This section searches 10 films with (010) faces for a crystal with an electron affinity of 3.49 eV, allowing a deviation of 0.09 eV. Calculations with PBEsol in VASP are carried out for one candidate after another. Earlier calculations give the band gap of each candidate, as listed in the following table.

| candidate | crystal structure | film | band gap (eV) |
|---|---|---|---|
| AlGaB2N4(010) | Cm | 5.7 Å | 2.5 |
| Ca2SnO4(010) | Pbam | 14.5 Å | 2.7 |
| Sr2CN2Cl2(010) | C2/m | 4.2 Å | 3.3 |
| AlIn2Sb2As(010) | Imm2 | 13.3 Å | 0.5 |
| ZrHfO4(010) | Pc | 5.2 Å | 3.9 |
| SrTaNO2(010) | Pmc2_1 | 23.0 Å | 1.4 |
| MgZnO2(010) | – | 11 Å, Mg at the surface | 1.7 |
| TaVO5(010) | P2_1/m | 7.4 Å | 1.7 |
| Ge4Te2SeS(010) | Cm | 6.0 Å | 0.6 |
| Ga3In2As5(010) | Cm | 6.2 Å | 0.2 |

For films with (010) faces, earlier results show a general trend: where the band gap is larger, the electron affinity is mostly smaller. This trend guides the choice.

For the first candidate, Ga3In2As5(010), the calculated electron affinity is 4.74 eV.

Because the last result is too high, the search moves to a crystal with a larger band gap, namely MgZnO2(010) (1.7 eV). The result is 3.49 eV.

This is close enough to the target of 3.49 eV, and the search among the crystals ends here.